### Choice of biaxial strain in the (0001) plane for a required mean nearest-neighbour distance in ZrSe2 (CdI2 type)

We need the biaxial strain in the (0001) plane that brings the mean nearest-neighbour distance of ZrSe2 (CdI2 type) to 2.6582 Å, within 0.0010 Å. Runs are made with LDA in SIESTA. We can run at -1.5, -0.75, 0, +0.75 and +1.5 % and at no other setting.

The first run is at 0 %. It gives 2.6626 Å. It is known that stretching a crystal usually moves its atoms apart. The value is too high, so −1.5 % is the next setting. It gives 2.6542 Å.

The last two points, joined by a straight line, hit the target near −0.79 %. Next run: −0.75 %. Result: 2.6583 Å. This is within the tolerance. The search ends after three runs.